Band gap of LiTaO3 (R3c) as a function of biaxial strain in the (11-20) plane

Question: at which biaxial strain in the (11-20) plane does the band gap of LiTaO3 (R3c) reach 3.73 eV, within 0.01 eV? We answer this with PBEsol calculations in VASP. Runs are only possible at -2.4, -1.2, 0, +1.2 and +2.4 %.

We start at 0 %. The result is 3.70 eV. The result lies below the target. A second run at +2.4 % should show the direction. It gives 3.50 eV. The last step went the wrong way. The next run is on the other side, at -1.2 %. It gives 3.74 eV. We have our setting. -1.2 % yields 3.74 eV, within range of 3.73 eV, after three runs.